# Searching among crystals of space group Pmmm that contain chlorine for a given volume per atom

Among 11 crystals of space group Pmmm that contain chlorine, we seek one with a volume per atom of 28.002 Å³ (within 0.600 Å³). Candidates are calculated singly, with PBEsol in GPAW, until one meets this. As a guide, the table below shows the mean atomic mass of each candidate, known beforehand.

\begin{tabular}{lr}
\hline
candidate & mean atomic mass (u) \\
\hline
CsGeI2Cl & 99.0 \\
Cs2GeSnBrCl5 & 71.4 \\
CsBaI2Cl & 111.9 \\
CsSnI2Cl & 108.2 \\
RbPbIBrCl & 107.0 \\
KPbIBrCl & 97.7 \\
Cs2GeSnBr3Cl3 & 80.3 \\
CsPbIBrCl & 116.5 \\
Cs2Pb2Br3Cl3 & 102.6 \\
Cs2GeSnBr4Cl2 & 84.8 \\
Ti2NClF2 & 30.5 \\
\hline
\end{tabular}

For crystals of space group Pmmm that contain chlorine, previous results indicate that the volume per atom is mostly larger where the mean atomic mass is higher. The search makes use of this when choosing the next crystal.

The first candidate is Cs2GeSnBr3Cl3, whose volume per atom comes out as 32.988 Å³. The result is above the target. We therefore move to a lower mean atomic mass and take Cs2GeSnBrCl5 (71.4 u), which gives 31.506 Å³. That is too high, so the next candidate is a crystal with a lower mean atomic mass: Ti2NClF2, whose mean atomic mass is 30.5 u. It gives 13.197 Å³. At this point the search stops. To fit, a crystal would need a mean atomic mass somewhere between 30.5 u and 71.4 u, as the rule behind the search and the values obtained so far suggest. None of the untried candidates has a mean atomic mass in that interval. The nearest value was 31.506 Å³, for Cs2GeSnBrCl5.